# Adjusting strain along [0001] under uniaxial stress to reach a chosen volume per atom in GaAlP2 (P3m1)

The question is at which strain along [0001] under uniaxial stress the volume per atom of GaAlP2 (P3m1) comes to 20.759 Å³, within 0.030 Å³. The runs use PET-OMat-S in UPET. Runs are possible only at -2, -1, 0, +1 and +2 %.

Start at 0 %. The run gives 20.895 Å³. Result so far: too high. From physics, stretching a crystal usually gives it more volume. The search therefore continues with -2 %, which gives 20.624 Å³. Drawing a straight line through the last two results points to about -1.0 %. The next run is at -1 %, the nearest possible. It gives 20.756 Å³. This is within the tolerance. The search ends.